# The lattice parameter c of WO3 (P6/mmm) as a function of pressure

We ask at which pressure the lattice parameter c of WO3 (P6/mmm) reaches 3.7259 Å, within 0.0050 Å, and answer with PBEsol calculations in Quantum ESPRESSO. Runs are available at 0, 5, 10, 15 and 20 GPa and at no other setting.

The search begins at 0 GPa, which gives 3.7942 Å.

With the value too high, the study turns to the side that the physics favours, because pressure usually shortens the lattice parameters. It runs 5 GPa and obtains 3.7682 Å.

Drawing a straight line through the last two results places the target near 13.1 GPa. We take 15 GPa, the nearest setting we can use, and obtain 3.7231 Å.

The value is close enough to the target, so the search concludes after three runs.